Calculations with HSE06 in the unnamed plane-wave code were used to find at which strain along [111] under uniaxial stress the volume per atom of CaF2 (fluorite) came to 13.646 Å³, within 0.005 Å³. The calculations could be set up only at the following settings: -1, -0.5, 0, +0.5 and +1 %.

The search began at -0.5 %, which gave 13.598 Å³. The value so far was too low. Since stretching a crystal usually gives it more volume, the next run used +0.5 %, which gave 13.646 Å³. Since this lay within the tolerance, the search was complete.